**Looking through crystals of space group R3 for the right density of states near the Fermi level**

This search goes through 10 crystals of space group R3 looking for a density of states near the Fermi level of 0.34 states/eV per atom, within 0.04 states/eV per atom. We run r2SCAN in VASP on one candidate at a time. All geometries come from an earlier relaxation with PBEsol. The table gives the known mean atomic mass of each candidate.

```
candidate   mean atomic mass (u)
Pt3RuSi3Ge                   105
MnCo3Sn3Pb                    99
AlCo4Ge3                      60
Ti3Nb3SnSb                    83
V2AlGaO6                      29
Fe3PdPt3                     123
MnCo3Si3Pb                    65
MnRu3Ge4                      81
Hf3Nb3SnSb                   132
Ta3V3GaGe                    105
```

Among crystals of space group R3, a higher mean atomic mass has mostly gone with a higher density of states near the Fermi level in earlier results, so that is our guide here.

1. Our first calculation, for Hf3Nb3SnSb, gives 1.14 states/eV per atom.
2. Too high. Going to a lower mean atomic mass, we tried MnRu3Ge4 (81 u) and got 0.50 states/eV per atom.
3. Going by a linear estimate from the last two results, the target lies at a mean atomic mass of about 68 u. The best match left is MnCo3Si3Pb at 65 u, giving 0.56 states/eV per atom.
4. The rule of thumb did not hold for MnCo3Si3Pb, whose result is further from the target. Other factors besides the mean atomic mass play a part, so we keep going. To bring the value down to the target, we chose a crystal with a lower mean atomic mass, namely AlCo4Ge3 at 60 u. The result is 0.35 states/eV per atom.

So this is the crystal we were looking for, and the search ends after four runs.